**The lattice parameter a of CdHg3Te3S (Pmm2) as a function of the share of Hg replaced by Mg**

To find the share of Hg replaced by Mg that brings the lattice parameter a of CdHg3Te3S (Pmm2) to 4.607 Å within 0.004 Å, a series of MACE-MPA-0 calculations was run in MACE. Calculations are, however, available only at 0, 33.3, 66.7 and 100 %, so the answer must be drawn from these settings alone.

The calculation at 66.7 % returns 4.577 Å.

To learn how the value responds, a second calculation is carried out at 0 %, the first having come out too low. It yields 4.609 Å.

The target of 4.607 Å is thereby met to within the tolerance, and the search stops here.